**Crystals that contain hafnium with a prescribed maximum lasting d-shell moment**

Search among 14 crystals that contain hafnium for a maximum lasting d-shell moment of 0.76 μB, within 0.03 μB. Each candidate is calculated separately with PBEsol+DMFT, using w2dynamics. The structures used here are those relaxed with r2SCAN. DMFT describes the paramagnet at 600 K. Previous calculations provide the maximum instantaneous d-shell moment of all candidates. They are collected in the following table.

```
candidate,structure,max. instantaneous moment of a d shell (μB)
HfTaNb2C2,P3m1,1.68
ZrHfTiN3,P3m1,1.43
Hf2Al3Rh,R-3m,1.19
HfRhSb,half-Heusler,1.17
HfRhP,half-Heusler,1.19
HfNbV2N4,P4/mmm,2.60
HfV3Co4,Im-3m,2.06
HfMoSi,P-62m,1.76
HfTiS2,Imm2,1.58
HfTiO,P2/m,1.56
LiHfAlPd,F-43m,0.84
HfAlCo2,P4/mmm,1.41
HfCo2Si2,I4/mmm,1.35
HfVNi4,Pmmn,1.87
```

Earlier results for crystals that contain hafnium show that those with a larger maximum instantaneous d-shell moment mostly have a larger maximum lasting d-shell moment. This guides the choice of the next candidate.

The first candidate is HfTiO. Its maximum lasting d-shell moment comes out at 0.07 μB. To raise the result, HfV3Co4 is taken next, with a larger maximum instantaneous d-shell moment of 2.06 μB. It gives 0.77 μB. This is the crystal that was looked for. The search took two runs.